The aim was a lattice parameter a of 3.3207 Å for Ta (bcc), to within 0.0004 Å, by adjusting the share of Ta replaced by Nb. The calculations used PBE in CP2K. The available settings are limited to 0, 25, 50, 75 and 100 %, so the answer has to be taken from among these.

At 25 %, the calculation gives 3.3149 Å. Too low, but with only one run the direction is unknown. A run at 75 % gave 3.3206 Å. This agrees with 3.3207 Å within the tolerance, so no further runs are needed.